**Searching crystals that contain selenium for a target minimum direct gap**

Among 11 crystals that contain selenium, we looked for a minimum direct gap of 0.9 eV, within 0.1 eV. The minimum direct gap was computed with LDA in SIESTA for one candidate at a time. Structural relaxation had been done with PBE before these calculations.

The table lists the mean atomic mass of each candidate, which was already known.

```
candidate            mean atomic mass (u)
Ge4Se5S3 (C2)                        65.1
BaPt2Se3 (P4_12_12)                 127.4
Zn3Cd2SeS4 (R3m)                     62.8
Bi2Sb2Te5Se (Cm)                    137.8
NaGaSe2 (I4/mcm)                     62.7
Li3PSe2S2 (P-42_1m)                  34.2
ZnSe (wurtzite)                      72.2
NaBiSe2 (Fd-3m)                      97.5
ZnPbSeS (R3m)                        95.9
CsRbSc2Se4 (C2/m)                    78.0
K2Au2GeSe4 (Fddd)                    95.6
```

Earlier results for crystals that contain selenium show that those with a higher mean atomic mass mostly have a smaller minimum direct gap. We used this to guide the choice. The first calculation, for Bi2Sb2Te5Se, gives 0.4 eV. To raise the result, we chose NaBiSe2, whose mean atomic mass is lower (97.5 u). This gives 1.5 eV. The linear estimate for the mean atomic mass is 119.5 u. Among those left, BaPt2Se3 is closest, at 127.4 u. Its value is 0.7 eV. The search ended without a match. From the results so far and the search rule, the wanted crystal should have a mean atomic mass between 97.5 u and 127.4 u. None of the untried candidates lies in this range. The closest result was that of BaPt2Se3, with 0.7 eV.